## Screening of point defects in crystals that contain tungsten for a target substitution energy

This section describes a search among 8 point defects in crystals that contain tungsten for a substitution energy of 4.84 eV (tolerance 0.20 eV). Candidates were calculated sequentially with PET-OMat-S+D3(BJ) in UPET 0.3.1.

For reference, the values of change in volume per atom obtained in earlier calculations are summarised below for all candidates.

\begin{tabular}{lrrr}
\hline
candidate & crystal structure & defect & change in volume (\%) \\
\hline
WMo3Se4S4 & P3m1 & Ta-doped, cell of 36 atoms & 0.39 \\
W2Mo2TeS7 & P3m1 & Cl-doped, cell of 36 atoms & 0.20 \\
WMoSe4 & P-6m2 & Bi-doped, cell of 24 atoms & 4.61 \\
W4TeS7 & P3m1 & Mo-doped, cell of 36 atoms & -0.03 \\
WMo3Se6S2 & Cm & Bi-doped, cell of 24 atoms & 4.86 \\
WMoTeSe3 & P3m1 & P-doped, cell of 24 atoms & -1.72 \\
W2Se3S & P3m1 & Bi-doped, cell of 24 atoms & 3.54 \\
WMo3Se8 & Pmm2 & Fe-doped, cell of 24 atoms & -0.93 \\
\hline
\end{tabular}

The choice of the next candidate draws on earlier results for point defects in crystals that contain tungsten, in which a larger change in volume per atom was mostly accompanied by a higher substitution energy.

1. The first candidate is Ta-doped WMo3Se4S4, for which the substitution energy comes out at −0.21 eV.
2. Being below the target, this result points to a larger change in volume per atom. Bi-doped WMo3Se6S2, with 4.86 %, was therefore calculated next and gives 5.05 eV.
3. Joining the last two points by a straight line suggests a change in volume per atom of roughly 4.68 %. We therefore calculated Bi-doped WMoSe4 (4.61 %), the closest of those left, obtaining 4.73 eV.

This crystal meets the requirement, and no further candidates were examined.